### Candidates from films with (11-20) faces with a target ionisation energy

To find which of 11 films with (11-20) faces reaches an ionisation energy of 4.877 eV within 0.080 eV, the ionisation energy is calculated for one candidate after another with PBEsol in Quantum ESPRESSO 7.5. The band gap of each candidate is known from previous calculations:

| candidate | crystal structure | film | band gap (eV) |
|---|---|---|---|
| Li2TaNbO6(11-20) | R-3 | 10.3 Å | 3.1 |
| Ga3In2SbAs4(11-20) | R3m | 8.4 Å | 0.9 |
| AlGaIn3As5(11-20) | R3m | 6.3 Å | 0.4 |
| SnPb4TeSe4(11-20) | R3m | 6.5 Å | 0.4 |
| MgAlInO4(11-20) | R3m | 8.2 Å | 1.9 |
| Si(11-20) | P6_3/mmc | 7.7 Å, H-capped | 1.6 |
| ScAlO3(11-20) | R3c | 7.6 Å | 3.7 |
| LiGaS2(11-20) | P3m1 | 7.6 Å | 2.0 |
| Hf2SN2(11-20) | P6_3/mmc | 7.1 Å | 1.8 |
| GaInCu2O4(11-20) | P-3m1 | 7.8 Å | 0.3 |
| Al2CO(11-20) | P-6m2 | 8.6 Å | 2.3 |

The choice follows a trend seen in earlier results for films with (11-20) faces: where the band gap is larger, the ionisation energy is mostly higher.

1. For ScAlO3(11-20), the first candidate, the ionisation energy comes out as 6.601 eV.
2. The value is above the target, so Si(11-20) comes next. Its band gap, 1.6 eV, is smaller, and its result is 4.896 eV.

This is the crystal that was looked for, after two runs.